Calculations with r2SCAN in the unnamed code were used to determine the pressure at which HfO2 (P4_2/nmc) attains a density of 11.01 g/cm³, within 0.03 g/cm³. Only the settings -2, -1, 0, 0.3, 0.7, 1.5, 5, 7.5 and 10 GPa are accessible in the present set of runs.

Our initial setting of 0.7 GPa gives 10.54 g/cm³. At this stage the result was too low. It is known that pressure raises the density, so 1.5 GPa was chosen next, giving 10.58 g/cm³. A straight line through the last two runs reaches the target at about 10.10 GPa. The nearest available setting, 10 GPa, gives 10.99 g/cm³. Since this result is within the tolerance, no further runs were needed. In total, the search took three runs.